Search across 13 crystals of four elements. Target Grüneisen parameter: 1.061 ± 0.060. Each candidate is run with PBEsol in VASP 6.6.1. Shear modulus of the candidates, from earlier calculations:

\begin{tabular}{lrr}
\hline
candidate & structure & shear modulus (GPa) \\
\hline
AlGa2Cu3O6 & C2/m & 68.1 \\
Ca6AsP2I3 & C2/m & 22.4 \\
NbNiRuSi2 & I-4m2 & 86.7 \\
CaMgCdSb2 & P3m1 & 25.5 \\
MgCdSeS & P3m1 & 15.8 \\
Y2ScGaN4 & R-3m & 86.2 \\
GaIn2Cu3O6 & C2/m & 44.1 \\
Zr2TaC2N & P-3m1 & 190.5 \\
CaZnC2O6 & R-3 & 40.4 \\
BaMg2SbAs & C2/m & 29.7 \\
TiAlCuIr & F-43m & 58.6 \\
CdSiAsP & I2\_12\_12\_1 & 35.8 \\
Y2ScInN4 & P4mm & 89.0 \\
\hline
\end{tabular}

Guide for the selection: in earlier results for crystals of four elements, shear moduli and Grüneisen parameters mostly rise together.

1. The first crystal calculated is Y2ScGaN4, with a Grüneisen parameter of 2.189.
2. Result too high. Next candidate MgCdSeS, shear modulus 15.8 GPa, lower than before. Result 0.398.
3. Line through the last two results: shear modulus ≈ 41.9 GPa. Nearest candidate left is CaZnC2O6 at 40.4 GPa. It gives 1.036.

This crystal meets the target within tolerance. The search stops here.